Target maximum zone-centre phonon frequency without LO shift search across crystals of space group I4_1/amd

We go through 13 crystals of space group I4_1/amd one at a time, computing the maximum zone-centre phonon frequency without LO shift with r2SCAN in the unnamed plane-wave code, until one lands within 30 cm⁻¹ of 729 cm⁻¹.

The mean atomic mass is already known for every candidate:

| candidate | mean atomic mass (u) |
|---|---|
| LaGa2 | 92.79 |
| LaGe2 | 94.72 |
| WPbO4 | 75.84 |
| NbBO4 | 27.95 |
| Co3Ni2Pt | 81.54 |
| CaHfN2 | 61.65 |
| ZrO2 | 41.07 |
| HfO2 | 70.16 |
| HfTiC2 | 62.59 |
| SrAg2O2 | 67.07 |
| SnO2 | 50.24 |
| TiO2 | 26.62 |
| LaVO4 | 42.31 |

For crystals of space group I4_1/amd, earlier results link a higher mean atomic mass to a lower maximum zone-centre phonon frequency without LO shift in most cases. That guides which candidate comes next.

First candidate: LaVO4. Its maximum zone-centre phonon frequency without LO shift comes out at 884 cm⁻¹.

The result lies above the target. Next is SnO2, whose mean atomic mass is higher (50.24 u), and it yields 748 cm⁻¹.

This crystal fits 729 cm⁻¹, so the search closes after two runs.